Goal: an ionisation energy of 7.593 eV, within 0.100 eV, among 9 films that contain niobium. The ionisation energy comes from PBEsol calculations in VASP 6.6.1, one candidate at a time.

For each candidate, the table below lists the mean nearest-neighbour distance from earlier calculations.

| candidate | crystal structure | film | mean nearest-neighbour distance (Å) |
|---|---|---|---|
| KNbS2(11-20) | P6_3/mmc | 6.8 Å | 2.556 |
| NaNbO3(10-11) | R-3 | 4.4 Å | 1.928 |
| Li2TaNbO6(010) | Amm2 | 6.6 Å | 1.868 |
| HfNb2O6(001) | P4_2/mnm | 4.5 Å | 1.927 |
| TaNbO5(010) | P2_1/m | 9.6 Å | 1.884 |
| NbPO5(100) | P4/nmm | 9.7 Å | 1.606 |
| NbInO4(001) | P2/c | 5.1 Å | 1.905 |
| NbCrO4(100) | I-4m2 | 7.7 Å | 1.896 |
| MgTaNbO6(100) | P-42_1m | 9.5 Å | 1.911 |

Among films that contain niobium, the mean nearest-neighbour distance and the ionisation energy have mostly moved in opposite directions in earlier results: where the mean nearest-neighbour distance is larger, the ionisation energy is usually lower. The search uses this as a guide. First candidate: NbInO4(001), with an ionisation energy of 6.952 eV. Below target. The next choice is TaNbO5(010), with a smaller mean nearest-neighbour distance of 1.884 Å, giving 6.191 eV. Against the tendency, TaNbO5(010) moved the value away from the target. Mean nearest-neighbour distance is clearly not all that counts. I continue. Since the value is too low, a smaller mean nearest-neighbour distance is needed. NbPO5(100) has 1.606 Å and gives 7.574 eV. The search is complete after three runs, since this crystal is the one that was looked for.